# Target mean nearest-neighbour distance of ZrTiSeS3O2 (single layer): search over the biaxial strain in its plane

This search seeks the biaxial strain in its plane for which the mean nearest-neighbour distance of ZrTiSeS3O2 (single layer) equals 2.0662 Å within 0.0004 Å. All runs are PBEsol calculations in VASP. Only the settings 0, +1, +2 and +4 % are available for calculation.

Run 1 is at 0 % and gives 2.0616 Å. The search has so far given a value that is too low. We used the fact that stretching a crystal usually moves its atoms apart to choose the next setting. That setting is +1 %. The result is 2.0641 Å.

A straight line through the last two runs reaches the target at about +1.8 %. The nearest available setting is +2 %, which gives 2.0662 Å. The deviation from 2.0662 Å is within the tolerance. In total, the search took three runs.